Volume per atom across crystals of four elements: a search for a target value

The target is a volume per atom of 11.1 Å³, with a tolerance of 0.7 Å³. We compute candidates from 10 crystals of four elements one after the other, using PBEsol in Quantum ESPRESSO 7.5. The mean atomic mass is already known for every candidate. The table lists it:

| candidate | structure | mean atomic mass (u) |
|---|---|---|
| Sr2NbGaO6 | P4/mmm | 43 |
| Zr7HfC3N5 | Cm | 58 |
| RbScRu2O6 | I-42m | 43 |
| VMnAlB2 | Amm2 | 31 |
| TiMoSi2Ge2 | C2 | 58 |
| Ge2Sb2Te3Se2 | Cm | 103 |
| TiNbCN | Cm | 42 |
| NaPtRhBi | F-43m | 132 |
| Rb2SnBr4Cl2 | I4/mmm | 76 |
| Al2InCu3O6 | C2/m | 38 |

The choice follows a trend seen in earlier results for crystals of four elements. Those with a higher mean atomic mass mostly also have a larger volume per atom.

For Zr7HfC3N5, the first candidate, we obtain a volume per atom of 12.1 Å³. Too high. Next comes Sr2NbGaO6, with a lower mean atomic mass of 43 u. We obtain 12.4 Å³. With Sr2NbGaO6 we move away from the target despite its mean atomic mass. We keep searching. Since the result is too high, we go to a lower mean atomic mass: Al2InCu3O6, at 38 u, gives 11.0 Å³. This crystal matches the target of 11.1 Å³, and the search stops after three runs.